Finding the pressure at which TiO2 (I4_1/amd) reaches a target longitudinal speed of sound

The aim of this numerical experiment is to find the pressure at which the longitudinal speed of sound of TiO2 (I4_1/amd) reaches 8.30 km/s, within 0.01 km/s, using PBEsol calculations in Quantum ESPRESSO 7.5. Only the settings 0, 2.5, 5 and 7.5 GPa are admissible in the runs, which means that the search proceeds over these values alone.

The first run, at 2.5 GPa, gives 8.37 km/s. The first value is above the target, and to learn which direction to take, we perform a second run at 7.5 GPa, where the result is 8.50 km/s. Fitting a straight line to the last two results suggests a setting of about -0.2 GPa. The run at 0 GPa, which is closest to this estimate, gives 8.30 km/s. The target of 8.30 km/s is thus met within the tolerance, which concludes the search.

The complete sequence of runs, from the first to the last, is given in the following table.

```
pressure (GPa)	longitudinal speed of sound (km/s)
2.5	8.37
7.5	8.50
0	8.30
```